**Which of the crystals of three elements has the wanted minimum direct gap**

Question: which of 8 crystals of three elements has a minimum direct gap of 2.2 eV, within 0.1 eV? The minimum direct gap is calculated with r2SCAN+D4 in the unnamed plane-wave code, one candidate at a time. Each candidate's volume per atom, taken from earlier calculations:

```
candidate,volume per atom (Å³)
Zn4SeS3 (P3m1),20.11
B2PN (P-6m2),13.35
H4NF (P6_3mc),10.06
MgZnO2 (P4/mmm),9.44
H3C4S (P2_1/c),11.55
Bi4SeS5 (Pm),26.88
H8C13S (P2/c),10.29
AgGaS2 (I-42d),21.23
```

Since a larger volume per atom has mostly meant a smaller minimum direct gap for crystals of three elements in earlier results, the next candidate is picked by its volume per atom. The search starts with H8C13S, which gives 2.7 eV. To come down, the next choice is H3C4S, whose volume per atom of 11.55 Å³ is larger. It gives 2.8 eV. The result for H3C4S moved away from the target, against the rule of thumb, so volume per atom is not all that counts. The search goes on. To come down, the next choice is Zn4SeS3, whose volume per atom of 20.11 Å³ is larger. It gives 2.2 eV. This crystal fits the target, so the search stops here.